Question: what biaxial strain in the (0001) plane gives SrBiAsO6 (P312) a maximum zone-centre phonon frequency without LO shift of 679.7 cm⁻¹, within 2.0 cm⁻¹? Runs at several settings with r2SCAN in the unnamed plane-wave code answer it. Possible runs are restricted to the settings -2.4, -1.2, 0, +1.2 and +2.4 %.

Starting at +1.2 %, the value comes out as 655.0 cm⁻¹.

This is too low, and one run does not show which way to go, so a second run is made at 0 %. It gives 662.4 cm⁻¹.

The linear estimate from the last two runs is about −2.8 %. The nearest setting that can be used is −2.4 %. It gives 678.9 cm⁻¹.

Since this lies within the tolerance, the setting is accepted and the search ends.